Candidates among crystals of space group R32 that contain aluminium for a specified maximum zone-centre phonon frequency without LO shift

The aim is to find, among 8 crystals of space group R32 that contain aluminium, a crystal with a maximum zone-centre phonon frequency without LO shift of 291.4 cm⁻¹, to within 20.0 cm⁻¹. Each candidate is calculated in turn with PET-OMAD-S in UPET.

I start from the volumes per atom of the candidates, which earlier calculations provide:

| candidate | volume per atom (Å³) |
|---|---|
| Sc5AlN6 | 12.61 |
| Ta3Al2W3 | 16.08 |
| Nb3Al2W3 | 16.05 |
| Al2W3Mo3 | 15.04 |
| Ta3Nb3Al2 | 17.06 |
| AlGaO3 | 9.14 |
| BaZrAl2O6 | 10.79 |
| Al2Ru3Mo3 | 14.31 |

Guide for the choice: in earlier results for crystals of space group R32 that contain aluminium, crystals with a larger volume per atom have mostly had a lower maximum zone-centre phonon frequency without LO shift.

My first run is for Sc5AlN6. The maximum zone-centre phonon frequency without LO shift is 657.3 cm⁻¹.

Too high. I pick Ta3Nb3Al2, with a larger volume per atom of 17.06 Å³, and get 281.8 cm⁻¹.

That puts it within the tolerance of the target, so this is the crystal sought, found after two runs.